The aim is to identify the strain along [0001] under uniaxial stress for which the transverse strain of GaAlAs2 (R3m) equals -0.153 % to within 0.030 %. This is addressed by calculations with VASP at the r2SCAN level. Runs can be carried out at -1.5, -0.75, +0.75 and +1.5 % and at no other settings.

Starting at +1.5 %, the calculation yields -0.268 %.

The last value was found to be too low. This points to the side of -0.75 %, because a crystal that is stretched in one direction usually shrinks across it, and a value of 0.143 % was obtained with that setting.

The straight line through the two latest values crosses the target at roughly +0.87 %. Accordingly, +0.75 % is chosen as the nearest available setting, and -0.135 % is obtained.

This is within the tolerance of the target, -0.153 %, and the search was ended after three runs.